Finding the biaxial strain in the (001) plane that gives AlCuTe2 (I-42d) the maximum zone-centre phonon frequency without LO shift we want

Our goal here is a maximum zone-centre phonon frequency without LO shift of 308 cm⁻¹ for AlCuTe2 (I-42d), within 1 cm⁻¹. We vary the biaxial strain in the (001) plane and calculate each setting with PET-OMat-S in UPET. We can only run calculations at -2.4, -1.6, -0.8 and 0 %, so those are the settings we have to work with.

We begin with -2.4 %, which gives 321 cm⁻¹. Starting at an end of the range, we get a value that is too high. That leaves one direction to search in. -1.6 % comes next and gives 316 cm⁻¹. We take a linear estimate through the last two runs: about -0.32 %. The nearest available setting, 0 %, gives 308 cm⁻¹. That is within the tolerance, so we stop here after three runs.